Which of 15 phosphorus-doped crystals has a substitution energy of 1.27 eV, within 0.04 eV? We calculate the substitution energy for one candidate at a time, with PBE+D3(BJ) in GPAW. Earlier calculations give the distance to the site's neighbours of each candidate. The table lists them.

| candidate | crystal structure | defect | mean distance to neighbours (Å) |
|---|---|---|---|
| NbWTeS3 | P3m1 | P-doped, cell of 24 atoms | 2.4198 |
| Al4TeSe2S | P3m1 | P-doped, cell of 32 atoms | 2.3309 |
| Sn4Se7S | Pm | P-doped, cell of 24 atoms | 2.6206 |
| WMoSeS3 | Pm | P-doped, cell of 24 atoms | 2.4092 |
| Ta3NbS8 | Pmm2 | P-doped, cell of 24 atoms | 2.4725 |
| TaS2 | CdI2 type | P-doped, cell of 27 atoms | 2.4694 |
| W2Se3S | P3m1 | P-doped, cell of 24 atoms | 2.4215 |
| HfTeS | P3m1 | P-doped, cell of 27 atoms | 2.5201 |
| ZrSnSe3S | P3m1 | P-doped, cell of 24 atoms | 2.5738 |
| W3MoSe4S4 | P-6m2 | P-doped, cell of 36 atoms | 2.4063 |
| TaMoSeS3 | P3m1 | P-doped, cell of 24 atoms | 2.4588 |
| WMoSe3S | P3m1 | P-doped, −2% biaxial strain in the (0001) plane, cell of 24 atoms | 2.4187 |
| W2Mo2Se7S | Pm | P-doped, cell of 24 atoms | 2.4025 |
| WSeS | P-3m1 | P-doped, cell of 24 atoms | 2.4159 |
| NbWSe4 | P-3m1 | P-doped, cell of 36 atoms | 2.4360 |

Among phosphorus-doped crystals, a larger distance to the site's neighbours mostly goes with a higher substitution energy, according to earlier results. The search uses this to pick the next candidate.

1. For P-doped WSeS, the first candidate, the substitution energy is 1.72 eV.
2. To bring the value down, we need a smaller distance to the site's neighbours. P-doped W2Mo2Se7S has 2.4025 Å and gives 1.18 eV.
3. The result is below the target. We turn to a crystal with a larger distance to the site's neighbours: P-doped WMoSeS3, at 2.4092 Å. Its result is 1.27 eV.

So the search has found its crystal. It took three runs.